### Which of the crystals of space group Cc that contain oxygen reaches the wanted band gap

The aim here is to find which of 8 crystals of space group Cc that contain oxygen has a band gap of 3.75 eV within 0.10 eV, calculating the band gap with PBE in Quantum ESPRESSO 7.5 for one candidate at a time. Previous calculations supply the mean nearest-neighbour distance for all candidates, listed in the table that follows.

| candidate | mean nearest-neighbour distance (Å) |
|---|---|
| Ti2N2O | 1.886 |
| NbBiO5 | 1.969 |
| InP3O9 | 1.575 |
| HfWO5 | 1.867 |
| ReMoO5 | 1.893 |
| ZrSiN2O | 1.740 |
| AlGaO3 | 1.806 |
| AlInO3 | 1.839 |

Since earlier results for crystals of space group Cc that contain oxygen mostly pair a larger mean nearest-neighbour distance with a smaller band gap, candidates were chosen with this in mind.

Starting with InP3O9, the calculation yields 4.40 eV.

The value is too high, which points to a crystal with a larger mean nearest-neighbour distance, and AlGaO3, whose mean nearest-neighbour distance is 1.806 Å, yields 3.13 eV.

A linear estimate based on the last two results suggests a mean nearest-neighbour distance of about 1.693 Å. The nearest remaining candidate is ZrSiN2O, at 1.740 Å, with a result of 3.35 eV.

After three runs, the search closes without finding the crystal. The rule that guided it, applied to the values obtained, calls for a mean nearest-neighbour distance from 1.575 Å to 1.740 Å, but no remaining candidate has a mean nearest-neighbour distance in that range. The closest value came from ZrSiN2O, which gave 3.35 eV.